## Selecting from crystals that contain zinc by band gap

Out of 10 crystals that contain zinc, one with a band gap of 0.993 eV is sought, within 0.100 eV. Each candidate is calculated in turn with TASK in GPAW. Relaxation of the structures was done earlier, using r2SCAN. The known mean atomic masses of the candidates are listed below.

```
candidate         structure  mean atomic mass (u)
ZnS                  P6_3mc                    49
Zn2SiGeAs4              I-4                    66
ZnSiO3                 R-3c                    28
MgZn3SeS3                Pm                    49
Zn5PbTe5S              P3m1                   100
MgZnO2                 Pmmn                    30
ZnCd3O4                Cmmm                    58
ZnSe            zinc blende                    72
ZnHgSe2              Pmn2_1                   106
Mg3Zn2Cd5Se4S6           P1                    64
```

For crystals that contain zinc, earlier results show that the band gap is mostly smaller where the mean atomic mass is higher. This helps in choosing which candidate to try. For a start, MgZn3SeS3 is taken. Its band gap is 3.711 eV. That is too high, so the next candidate has a higher mean atomic mass: Zn5PbTe5S, with 100 u. It gives 0.969 eV. This is the crystal the search was aiming for.